Finding the biaxial strain in the (110) plane at which Sr2TaGaO6 (Fm-3m) reaches a wanted band gap

For Sr2TaGaO6 (Fm-3m), we ask which biaxial strain in the (110) plane gives a band gap of 5.675 eV, with a tolerance of 0.020 eV, and answer it with HSE06@PBE runs in GPAW. The geometries used here come from earlier relaxations with PBEsol. Runs can be performed at 0, +1, +2 and +3 %, but not at any intermediate setting.

Starting at 0 %, we obtain 5.866 eV.

The first run used an end setting of the range and gave a value that is too high, so only settings on one side remain. We therefore continue with +1 %, which gives 5.766 eV.

Drawing a straight line through the latest two points puts the target near +1.9 %. At +2 %, the closest setting, the result is 5.662 eV.

This matches the target of 5.675 eV within the tolerance, so the search ends.